Finding the share of In replaced by Al that gives InP (zinc blende) a chosen Young's modulus

We want to find the share of In replaced by Al at which InP (zinc blende) has a Young's modulus of 88 GPa, give or take 1 GPa. To do so, we run calculations with PET-OMAD-S in UPET. The calculations can only be carried out at a fixed set of settings, namely 0, 25, 50, 75 and 100 %.

We begin at 100 %, which gives 110 GPa.

The first run already used a setting at one end of the available range, and its result came out too high. That leaves only settings on one side to try, so the next run uses 50 %. It gives 88 GPa. This result is within the tolerance, which brings the search to an end.